At what biaxial strain in the (10-10) plane does MgZnSe2 (R3m) reach a band gap of 2.472 eV, within 0.020 eV? Calculations with HSE06 in the unnamed plane-wave code can answer that, as follows. Runs can be set up at 0, +0.8, +1.6 and +2.4 %, but not at any setting other than these.

Starting at 0 %, the calculation gives 2.686 eV. At an end of the range, the first value was too high. There is nothing further out to try, so the search steps inward to +0.8 %, where the value is 2.604 eV. A straight line through the last two runs reaches the target at about +2.09 %. The nearest available setting is +2.4 %, which gives 2.437 eV. With the target between the values at +0.8 % and +2.4 %, the next setting is +1.6 %. The result is 2.520 eV. Between the neighbouring settings +1.6 % and +2.4 % the result passes through 2.472 eV, but neither run lands within tolerance, so no setting qualifies. The nearest is +2.4 %, giving 2.437 eV. A linear estimate between the two places the target near +2.06 %.